This search looks among 9 crystals of four elements for a maximum zone-centre phonon frequency without LO shift of 698.7 cm⁻¹, within 10.0 cm⁻¹, calculating one candidate at a time with MACE-MPA-0 in MACE 0.3.16.

The table below lists the mean nearest-neighbour distance of each candidate, taken from earlier calculations.

```
candidate  structure  mean nearest-neighbour distance (Å)
LiLaSn2O6       Pmm2                               2.1076
KCu2AuO2        Imm2                               2.0662
NbIr2WO8        Pmmm                               2.0346
LiNb2AlO6       Pmm2                               1.9053
LaMgNO        P4/mmm                               2.3389
Sc2InBN4          Cm                               1.8411
CrIn2TeO8       Cmmm                               1.9638
K3TaNb2O9       P4mm                               2.1233
Sr2HfPbO6       Amm2                               2.1792
```

The choice is guided by earlier results for crystals of four elements: those with a larger mean nearest-neighbour distance mostly have a lower maximum zone-centre phonon frequency without LO shift. First, LaMgNO is calculated, giving 471.0 cm⁻¹. KCu2AuO2 follows, as its mean nearest-neighbour distance of 2.0662 Å is smaller and the last result was too low. The result is 650.5 cm⁻¹. Using a straight line through the last two results, the target mean nearest-neighbour distance is about 1.9930 Å. Among the remaining candidates CrIn2TeO8 is closest, at 1.9638 Å, and yields 702.2 cm⁻¹. The search is complete, since this crystal's result is within the tolerance.